**Finding the biaxial strain in the (0001) plane that gives CaPbF4 (R-3m) a target density**

Here we search for the biaxial strain in the (0001) plane that brings the density of CaPbF4 (R-3m) to 5.754 g/cm³ within 0.010 g/cm³, using PET-MAD-S 1.6 in UPET. Keep in mind that runs are possible only at -2, -1, 0, +1 and +2 %.

We start at 0 % and obtain 5.790 g/cm³. The value so far is too high. Since stretching a crystal usually lowers its density, the next run uses +2 %, which gives 5.671 g/cm³. From the last two runs, a straight line suggests +0.6 %. We take the nearest available setting, +1 %, and obtain 5.730 g/cm³. The target of 5.754 g/cm³ falls between the results for 0 % and +1 %, but both miss it by more than the tolerance. Of the two, +1 % is closer, giving 5.730 g/cm³. Interpolating linearly between them, we would reach 5.754 g/cm³ at about +0.6 %.